Calculations in VASP 6.6.1 with B3PW91 give the volume per atom of one candidate at a time. The search covers 12 crystals that contain oxygen. The target is 18.25 Å³, within 0.40 Å³. Known beforehand is the mean atomic mass of each candidate:

```
candidate         structure  mean atomic mass (u)
SrO               rock salt                  51.8
SrSiO3     cubic perovskite                  32.7
LaSO                   Cmce                  62.3
InO                  I4/mmm                  65.4
SrO             zinc blende                  51.8
HfSiO4             I4_1/amd                  45.1
Al3InO4                Amm2                  32.5
AlO                  I4/mmm                  21.5
AlInO2                 I4mm                  43.4
SiPbO3     cubic perovskite                  56.7
AlIn3O4                Amm2                  54.4
YAgO2                  R-3m                  57.2
```

A rule from earlier results applies to crystals that contain oxygen. Those with a higher mean atomic mass mostly have a larger volume per atom. So the mean atomic mass guides the choice.

For SiPbO3, the first candidate, the calculation gives 10.23 Å³. This falls short. A higher mean atomic mass should help, so InO is tried. Its mean atomic mass is 65.4 u, its result 18.33 Å³. That is close enough to 18.25 Å³. The search ends after two runs.